## Which pressure gives YGaN2 (P-4m2) the wanted maximum zone-centre phonon frequency without LO shift

Goal: find the pressure at which the maximum zone-centre phonon frequency without LO shift of YGaN2 (P-4m2) reaches 621 cm⁻¹, within 2 cm⁻¹. Calculations with PBEsol in VASP 6.6.1 are used to answer this. Of all possible settings, only 0, 2.5, 5 and 7.5 GPa can be used in a run.

First run at 0 GPa: 602 cm⁻¹. With the starting run at the edge of the range and its value too low, all remaining candidates lie on one side. Result for 5 GPa: 625 cm⁻¹. With the target between the results at 0 GPa and 5 GPa, a point in between, 2.5 GPa, comes next, yielding 613 cm⁻¹. Between the neighbouring settings 2.5 GPa and 5 GPa the result passes 621 cm⁻¹, but neither run lands within tolerance. Best available is 5 GPa (625 cm⁻¹). Interpolating linearly gives about 4.2 GPa.